**Screening crystals that contain bismuth for a particular formation energy**

Here, 11 crystals that contain bismuth are candidates for a formation energy of −2.513 eV/atom, with a tolerance of 0.090 eV/atom. Their formation energies are calculated singly with RPBE, run in SIESTA 5.4.2, until one fits.

For each candidate, the mean nearest-neighbour distance is already known from previous calculations:

<table>
<tr><th>candidate</th><th>mean nearest-neighbour distance (Å)</th></tr>
<tr><td>LiZrHfBiO6 (I-4)</td><td>2.1802</td></tr>
<tr><td>Pb2BiPS6 (C2/m)</td><td>2.5044</td></tr>
<tr><td>Na3Li3Bi2 (P3m1)</td><td>3.0666</td></tr>
<tr><td>Ti6BiSb (P-6m2)</td><td>2.9131</td></tr>
<tr><td>In7Au4Bi (Amm2)</td><td>2.9229</td></tr>
<tr><td>Ba2AgAuBi2 (P-6m2)</td><td>3.2111</td></tr>
<tr><td>LaTi2BiO6 (R32)</td><td>2.1245</td></tr>
<tr><td>La2InBiO6 (P-6m2)</td><td>2.3011</td></tr>
<tr><td>Rb4CuBiBr3 (P-6m2)</td><td>3.3949</td></tr>
<tr><td>Pd3BiSbSe2 (C2/m)</td><td>2.6207</td></tr>
<tr><td>La2FeBiO6 (P-6m2)</td><td>2.2212</td></tr>
</table>

Previous results for crystals that contain bismuth reveal that the mean nearest-neighbour distance and the formation energy tend to rise together, those with a larger mean nearest-neighbour distance mostly having a higher formation energy. This helps to narrow the search. For La2InBiO6, the first crystal examined, the result is −2.300 eV/atom. The last result lies above the target, which points to a crystal with a smaller mean nearest-neighbour distance. La2FeBiO6, at 2.2212 Å, produces −2.231 eV/atom. Contrary to expectation, La2FeBiO6 lies further from the target. The mean nearest-neighbour distance alone does not decide the outcome, and the search goes on. Since the value is too high, the next candidate should have a smaller mean nearest-neighbour distance. LaTi2BiO6, with 2.1245 Å, gives −2.528 eV/atom. This crystal fulfils the requirement, and no further candidates need to be examined.